**Matching a prescribed density within crystals of space group P4/mmm**

Among 10 crystals of space group P4/mmm, one with a density of 9.4 g/cm³ within 0.2 g/cm³ is sought. Candidates are calculated one after another using PBEsol in the unnamed code.

For each candidate, the mean atomic mass is available in advance:

```
candidate  mean atomic mass (u)
Li5TiAs2N                  27.4
Ti2TaAl5                   51.4
YAlBi2O6                   63.0
Al2CuRh                    55.1
Ca2TiFeO6                  28.0
Sn2SeS                     87.1
LiLaTi2O6                  33.8
ScZn2Ge                    62.1
La6MgGa                   115.9
NbPtMo2                   120.0
```

Earlier calculations on crystals of space group P4/mmm indicate that mean atomic mass and density mostly rise together: a higher mean atomic mass usually accompanies a higher density. The candidates are chosen accordingly. The first candidate is Li5TiAs2N, with a density of 3.4 g/cm³. Since the result is too low, La6MgGa is chosen next for its higher mean atomic mass (115.9 u). Its calculation yields 6.4 g/cm³. The value lies below the target. The search therefore moves to NbPtMo2, with a higher mean atomic mass of 120.0 u, and obtains 12.7 g/cm³. The search ended without a match. The results so far and the rule that guided the search place the wanted crystal at a mean atomic mass between 115.9 u and 120.0 u, but none of the untried candidates lies in that range. The closest result was that of La6MgGa, at 6.4 g/cm³.